Calculations with HSE06@PBE in GPAW were used to find the share of Ga replaced by Al giving GaInN2 (Pm) a band gap of 1.537 eV, within 0.040 eV. Before these calculations, the structures had been relaxed with PBE. Runs were possible only at the following settings: 0, 25, 50, 75 and 100 %.

A first run at 50 % gave 1.620 eV. The value was too high. With only one run, the direction was unknown, so a second run followed at 0 %, giving 1.199 eV. The runs at 0 % and 50 % lay on either side of the target, so 25 % came next, with 1.430 eV. The search ended without a match. The settings 25 % and 50 % are neighbours, and their results bracketed 1.537 eV, yet both fell outside the tolerance. The nearest was 50 %, at 1.620 eV. Linear interpolation between them placed the target at about 39 %.

The table below records every run in the order in which it was carried out.

```
share replaced (%)  band gap (eV)
50                          1.620
0                           1.199
25                          1.430
```